Among 9 crystals that contain hafnium, one with a shear modulus of 96.09 GPa is sought. The tolerance is 6.00 GPa. Candidates are calculated one after another with PBEsol in GPAW.

The volume per atom of each candidate is known from earlier calculations. The table lists these values.

| candidate | structure | volume per atom (Å³) |
|---|---|---|
| HfTaC2 | P4/mmm | 11.56 |
| BaHfS3 | I4/mcm | 23.91 |
| HfZn3 | Cu3Au type | 15.71 |
| BaSrHfTiO6 | F-43m | 13.18 |
| HfC | NiAs type | 13.01 |
| HfGeO4 | Cmmm | 11.05 |
| HfPtGe | half-Heusler | 19.01 |
| HfNbC2 | P4/nmm | 11.61 |
| ZrHfN2 | R-3m | 11.59 |

For crystals that contain hafnium, earlier results link volume per atom and shear modulus. A higher value of one mostly comes with a lower value of the other. The choice of candidates follows this.

The first candidate is HfC. Its shear modulus comes out as 140.88 GPa. The target is lower than this. A larger volume per atom is needed. HfZn3, with 15.71 Å³, yields 49.07 GPa. By a straight line through the last two points, the target lies near a volume per atom of 14.33 Å³. Of the candidates left, BaSrHfTiO6 is closest, with 13.18 Å³. It yields 106.66 GPa. The volume per atom of the wanted crystal is expected between 13.18 Å³ and 15.71 Å³. This follows from the results so far and the rule used in the search. No untried candidate falls between these values. The search closes after three runs. The nearest result is that of BaSrHfTiO6, at 106.66 GPa.